Question: which of 12 crystals that contain molybdenum has a density of 14.79 g/cm³, within 0.40 g/cm³? The density is calculated with PBEsol in VASP, one candidate at a time. Already known for every candidate is its mean atomic mass:

```
candidate           mean atomic mass (u)
TaWMo2Si8 (Cmm2)                   65.11
Al3Mo (P4/mmm)                     44.22
BaMoSO2 (P4/mmm)                   59.47
WMo3 (C2/m)                       117.92
GaMo4S8 (F-43m)                    54.62
Ti3Mo3Si2C4 (P3m1)                 44.64
Hf2WMoSi8 (Cmm2)                   71.79
Ni2MoSi3 (R3m)                     49.60
TiMoC2 (P4/mmm)                    41.96
WMo (R3)                          139.90
WMo (Ama2)                        139.90
Ti3Mo3Si4 (Amm2)                   54.38
```

Guide: among crystals that contain molybdenum, earlier results link a higher mean atomic mass with a higher density in most cases.

Ni2MoSi3 is calculated first and gives 6.09 g/cm³.

The value falls short of the target, so the choice moves to a higher mean atomic mass. WMo (R3) (139.90 u) gives 14.70 g/cm³.

This is the crystal sought, and the search stops here after two runs.